**Tuning the density of states near the Fermi level of Y2C (R-3m) by biaxial strain in the (0001) plane**

The aim was to find the biaxial strain in the (0001) plane at which the density of states near the Fermi level of Y2C (R-3m) reached 0.964 states/eV per atom, within 0.009 states/eV per atom. This was done with PBEsol calculations in VASP 6.6.1. Runs could be performed only at 0, +1.5, +3 and +4.5 %.

A first run was made at +3 % and gave 1.026 states/eV per atom.

The value was too high. Since one run alone did not show which way to go, a second run followed at +1.5 %, giving 0.968 states/eV per atom.

Since this fell within the tolerance, the search stopped after two runs.